PBE calculations in SIESTA are used to find at which pressure the minimum direct gap of Li7AuO4 (R-3m) equals 2.73 eV, within 0.02 eV. The accessible settings are limited to 0, 4, 8 and 16 GPa, and no intermediate values can be run.

Starting at 4 GPa, the result is 2.91 eV. Since the value is too high and a single run gives no direction, a second run follows at 16 GPa, giving 3.22 eV. Using a straight line through the last two runs, the estimate is about −3.0 GPa. The nearest setting, 0 GPa, yields 2.74 eV. That result lies within the tolerance, so the search stops here after three runs.